Calculations with SevenNet-0 in SevenNet are run on 16 crystals that contain oxygen in turn. The aim is a transverse speed of sound of 2.178 km/s. The tolerance is 0.070 km/s. The following table lists the volume per atom of each candidate. These values come from earlier calculations.

| candidate | volume per atom (Å³) |
|---|---|
| Zn4SiSnO8 (I-4) | 12.935 |
| NbGaO4 (P2/c) | 11.038 |
| Sr4As2O (I4/mmm) | 28.020 |
| Mg2SiSnO6 (R3) | 10.365 |
| LaScCu2O4 (C2/m) | 15.631 |
| AlInO3 (R-3) | 10.884 |
| Hf2TaVO8 (Cmm2) | 12.192 |
| SrCaCo2O4 (I4/mmm) | 13.100 |
| LuYV2O8 (I-4) | 11.909 |
| VGeO4 (Cmmm) | 10.053 |
| BaSrNb2O6 (P4/mmm) | 14.006 |
| YV2InO8 (I-4) | 11.877 |
| YTlO3 (R32) | 15.044 |
| YTeO (Cmce) | 21.156 |
| Ti2SiGeO8 (I-4) | 9.449 |
| KYHf2O6 (P4/mmm) | 13.740 |

For crystals that contain oxygen, earlier results show a trend. Where the volume per atom is larger, the transverse speed of sound is mostly lower. The choice of candidates follows this trend.

1. The first calculation is for YV2InO8. The transverse speed of sound is 2.703 km/s.
2. The target is lower than this result. The next choice is YTlO3, whose volume per atom is larger, at 15.044 Å³. It gives 2.212 km/s.

This is the crystal the search was looking for. It was found after two runs.